**Search among crystals of the Cu3Au type that contain copper for a wanted lattice parameter a**

Among 16 crystals of the Cu3Au type that contain copper, we looked for a crystal with a lattice parameter a of 4.006 Å, within 0.030 Å. Each candidate was calculated separately with PBEsol in VASP. For all candidates, the mean atomic mass was available in advance, as listed in the following table.

```
candidate  mean atomic mass (u)
Al3Cu                        36
GaCu3                        65
Nb3Cu                        86
TaCu3                        93
Cu3Sn                        77
Cu3Rh                        73
FeCu3                        62
Zr3Cu                        84
CuPd3                        96
Cu3Ag                        75
In3Cu                       102
Ta3Cu                       152
CuIr3                       160
CoCu3                        62
CuRu3                        92
CuRh3                        93
```

The choice of the next candidate followed earlier results for crystals of the Cu3Au type that contain copper, in which a higher mean atomic mass was mostly accompanied by a larger lattice parameter a. The search began with Cu3Ag. Its lattice parameter a was calculated as 3.706 Å. That was too low, so a crystal with a higher mean atomic mass came next: In3Cu, whose mean atomic mass was 102 u. It gave 4.394 Å. Drawing a straight line through the last two results gave a mean atomic mass of about 87 u for the target. We chose Nb3Cu, whose mean atomic mass of 86 u was nearest among those left, and obtained 4.007 Å. This crystal met the requirement, and no further candidates were checked.